**The work function of films that contain selenium: a targeted screening**

Among 10 films that contain selenium, we seek one whose work function equals 4.847 eV within 0.040 eV, evaluating the candidates one after another with PBE in VASP.

The mean nearest-neighbour distance of each candidate is known from earlier calculations and is listed in the following table.

```
candidate       crystal structure                    film  mean nearest-neighbour distance (Å)
NaCrSe2(11-20)               R-3m                   3.8 Å                                 2.54
CoPdSeO(11-20)                R3m                   9.5 Å                                 2.02
FeSe(10-10)              wurtzite                   6.8 Å                                 2.32
MnCrSe2(10-10)              P-3m1                   6.6 Å                                 2.60
NiAsSe(001)                 P2_13                   8.8 Å                                 2.38
Sb4Te5Se(010)                  Cm                   6.3 Å                                 2.79
Nb2Se3(010)                P2_1/m                   3.4 Å                                 2.52
LaSe(001)               rock salt                  15.3 Å                                 3.00
CoSe2(001)                   Pa-3                   8.8 Å                                 2.38
Ti2SeO3(100)                    –  9 Å, Se at the surface                                 2.01
```

Earlier results for films that contain selenium show that those with a larger mean nearest-neighbour distance mostly have a smaller work function, and this guided the choice of candidates.

The search starts with NaCrSe2(11-20), for which the work function is 4.072 eV. This is too low, so a crystal with a smaller mean nearest-neighbour distance comes next: FeSe(10-10), whose mean nearest-neighbour distance is 2.32 Å. It gives 4.620 eV. With the result too low, the search moves to CoPdSeO(11-20), whose mean nearest-neighbour distance of 2.02 Å is smaller, and obtains 5.002 eV. Taken together, the results so far and the rule that guided the search place the wanted crystal at a mean nearest-neighbour distance between 2.02 Å and 2.32 Å, yet none of the candidates still untried falls in that interval. The closest result came from CoPdSeO(11-20), at 5.002 eV, and the search ends here after three runs.